Among 12 crystals of space group I4/mmm, a crystal is sought whose maximum zone-centre phonon frequency without LO shift lies within 30 cm⁻¹ of 543 cm⁻¹. The maximum zone-centre phonon frequency without LO shift is obtained candidate by candidate from r2SCAN+rVV10 calculations in the unnamed plane-wave code.

Earlier calculations provide the mean nearest-neighbour distance for every candidate, as set out in the following table.

| candidate | mean nearest-neighbour distance (Å) |
|---|---|
| PdBi2 | 2.959 |
| Ca4P2O | 2.517 |
| Ti2Te2C | 2.377 |
| TaNbAl2Pb4O12 | 2.080 |
| Ca4TaNbAl2O12 | 2.030 |
| Ca4Sb2O | 2.671 |
| BaO2 | 1.875 |
| Ti2CO2 | 2.041 |
| CdBi2 | 3.305 |
| SrO2 | 1.848 |
| Ca4As2O | 2.558 |
| LiMg2P2 | 2.695 |

The choice among the candidates draws on earlier results for crystals of space group I4/mmm, in which those with a larger mean nearest-neighbour distance mostly have a lower maximum zone-centre phonon frequency without LO shift.

The first candidate is LiMg2P2, whose maximum zone-centre phonon frequency without LO shift comes out as 352 cm⁻¹.

Since the value falls short of the target, the next candidate was chosen with a smaller mean nearest-neighbour distance. This is Ca4P2O, at 2.517 Å, and the result was 471 cm⁻¹.

From a linear estimate through the last two points, a mean nearest-neighbour distance of about 2.409 Å is expected to meet the target. Ti2Te2C, with 2.377 Å, lies closest, and it gave 537 cm⁻¹.

This crystal is therefore the one sought, and the search is concluded after three runs.